Here the search is over 9 crystals of space group P-62m for a Grüneisen parameter of 0.6, allowing 0.1. The calculations are done one at a time with PET-OMAD-S in UPET 0.3.1. From earlier calculations, the bulk modulus of each candidate is already known:

| candidate | bulk modulus (GPa) |
|---|---|
| NaCaP | 43.0 |
| BaNaP | 34.9 |
| NaMg5 | 28.8 |
| Na5Mg | 10.2 |
| Mg5Cd | 39.0 |
| SrP | 45.9 |
| NaSrP | 38.1 |
| SrAs | 40.8 |
| NaLi5 | 11.8 |

In crystals of space group P-62m, the bulk modulus and Grüneisen parameter have tended to move together in earlier results: a higher bulk modulus mostly means a larger Grüneisen parameter. That guides the search.

Starting with SrP, the calculated Grüneisen parameter is 1.3.

The value is above the target. A crystal with a lower bulk modulus is needed, so I took NaLi5 (bulk modulus of 11.8 GPa), and it gives 0.6.

That is within tolerance, so this crystal is the answer to the search.